### Sc3TiN4 (Pm-3m): reaching a target mean nearest-neighbour distance by varying the strain along [111] under uniaxial stress

We want to find the strain along [111] under uniaxial stress at which the mean nearest-neighbour distance of Sc3TiN4 (Pm-3m) reaches 2.2037 Å, within 0.0007 Å. To answer this, we run PBEsol calculations in VASP. Only the following settings can be computed: 0, +1, +2 and +3 %.

The first run, at 0 %, gives 2.1988 Å. The result is too low. Physics helps with the next choice here: stretching a crystal usually moves its atoms apart. Following this, we move to +2 %, which gives 2.2082 Å. If we draw a straight line through the last two results, it meets the target near +1.0 %. We therefore run at +1 %, the closest available setting, and obtain 2.2034 Å. This value is close enough to the target, so the search is finished.